The question is at which strain along [1-100] under uniaxial stress the mean nearest-neighbour distance of SrGa2 (P6/mmm) reaches 2.7753 Å, within 0.0010 Å. Calculations with PBEsol in VASP are used to answer it. Runs can be carried out at -0.8, 0, +0.8 and +1.6 %, and at no other setting.

Starting at 0 %, the calculation returns 2.7896 Å. The value so far is too high. It is known that stretching a crystal usually moves its atoms apart. The next run therefore uses -0.8 %, which gives 2.7755 Å. This result is within the tolerance. No further run is needed.